Here we look for the biaxial strain in the (001) plane at which the mean nearest-neighbour distance of TaCo6W (P4/mmm) equals 2.5078 Å, within 0.0007 Å, based on PBEsol calculations in VASP 6.6.1. Runs are available only at the following settings: -0.8, 0, +0.8 and +1.6 %.

The search starts at 0 %, which gives 2.5007 Å.

The value so far is too low. Since stretching a crystal usually moves its atoms apart, the next setting to try is +1.6 %, and it gives 2.5098 Å.

Since the target falls between the values at 0 % and +1.6 %, +0.8 % is tried next. The result is 2.5063 Å.

Here the search runs out of settings. The result for +0.8 % and the result for +1.6 % sit on either side of 2.5078 Å, but neither is within the tolerance. Of the two, +0.8 % comes closest with 2.5063 Å. Joining the two results with a straight line reaches 2.5078 Å near +1.14 %.